# The Debye temperature of crystals that contain mercury: a search for a target value

Which crystal should we pick? The candidates are 14 crystals that contain mercury. The goal is a Debye temperature of 182.1 K, within 8.0 K. We compute the Debye temperature of each candidate separately, with SevenNet-l3i5 in SevenNet.

Each candidate's mean atomic mass is known in advance. The table gives it:

```
candidate    structure  mean atomic mass (u)
Zn2Hg2Se3S          Pm                 100.1
Ta2Nb4HgSn          Pm                 131.6
Mn4Hg2TeSe5       P3m1                  95.3
La2HgSnO6          R-3                  69.3
Hg3SeS2           P3m1                 124.1
Zn2CdHg3S6        P3m1                  86.4
Ca3HgO4         P4/mmm                  48.1
ZnHgTeSe          P3m1                 118.1
ZnHgTeSe           R3m                 118.1
Cu2HgSiTe4      Pmn2_1                 108.3
CuAgHgI4          P222                 125.7
GaHgSbSe           R3m                 117.8
Hg5Te4Se         I-4m2                 159.2
Mg2ZnHgO4         P4mm                  47.3
```

Here a rule from crystals that contain mercury helps. As the mean atomic mass goes up, the Debye temperature mostly goes down in these crystals. We choose accordingly. Candidate one is Hg3SeS2, with a result of 147.0 K. With the result below the target, the search moved to Cu2HgSiTe4, whose mean atomic mass is lower at 108.3 u, and obtained 179.6 K. We have found the crystal we were looking for. The search is over.